Task: among 11 crystals of space group R-3, find one with a minimum direct gap of 2.562 eV (tolerance 0.100 eV). Method: PBEsol, in GPAW, one candidate per run. The table lists the formation energy of each candidate as obtained in earlier calculations.

| candidate | formation energy (eV/atom) |
|---|---|
| In6TeO12 | −1.5660 |
| Ba2Hf7S16 | −1.6661 |
| La4Hf3O12 | −3.5458 |
| Y2TeO6 | −2.5352 |
| BaSnB2O6 | −2.4564 |
| Ba2SrWO6 | −2.7976 |
| TiHgB2O6 | −2.2175 |
| MgZrF6 | −3.6993 |
| La4Ti3O12 | −3.4183 |
| ScInB2S6 | −0.7788 |
| La4Zr3O12 | −3.5325 |

Earlier results for crystals of space group R-3 show that those with a higher formation energy mostly have a smaller minimum direct gap. This guides the choice among the candidates.

1. First candidate: ScInB2S6, with a minimum direct gap of 1.618 eV.
2. Since the last result is too low, the next candidate has a lower formation energy: In6TeO12, at −1.5660 eV/atom, giving 1.168 eV.
3. Result for In6TeO12: further from the target, against expectation from formation energy. The search continues nonetheless. Since the last result is too low, the next candidate has a lower formation energy: BaSnB2O6, at −2.4564 eV/atom, giving 4.157 eV.
4. Estimate (straight line, last two results): formation energy of −1.9813 eV/atom. Remaining candidate closest to it: TiHgB2O6, −2.2175 eV/atom. Result: 2.543 eV.

The result matches the target 2.562 eV, so this is the crystal looked for. The search stops after four runs.